Ga2SbAs (Pmc2_1): the strain along [100] under uniaxial stress needed for a target mean nearest-neighbour distance

Calculations with SevenNet-0+D3(BJ) in SevenNet determine at which strain along [100] under uniaxial stress the mean nearest-neighbour distance of Ga2SbAs (Pmc2_1) reaches 2.5173 Å, to within 0.0006 Å. Only the settings -2, -1, 0, +1 and +2 % can be computed.

Run one, at 0 %: 2.5116 Å. The current value is too low, and stretching a crystal usually moves its atoms apart. This points to +1 % as the next setting. It gives 2.5144 Å. The linear estimate from the last two runs is about +2.0 %. The closest setting available is +2 %, which gives 2.5173 Å. This is within the tolerance, so the search ends.